This section determines the biaxial strain in the (0001) plane at which CaLiAlF6 (P-31c) has a band gap of 10.21 eV, to within 0.01 eV, using HSE06@PBE calculations in GPAW. All structures had first been relaxed using PBEsol. I could run the calculations only at the following settings: -1.5, -0.75, 0, +0.75 and +1.5 %.

The first run, at −1.5 %, gave 10.26 eV.

Since the first result, taken at the outermost setting, was too high, only one direction was left to explore. The next run used 0 % and returned 10.16 eV.

From a straight line through the previous two runs, I estimated about −0.75 %. The nearest setting available was −0.75 %, where the value came out as 10.21 eV.

With this value inside the tolerance, I ended the search, having made three runs.

For reference, every run mentioned in this article appears in the table below, in the sequence in which it was made.

| strain (%) | band gap (eV) |
|---|---|
| −1.5 | 10.26 |
| 0 | 10.16 |
| −0.75 | 10.21 |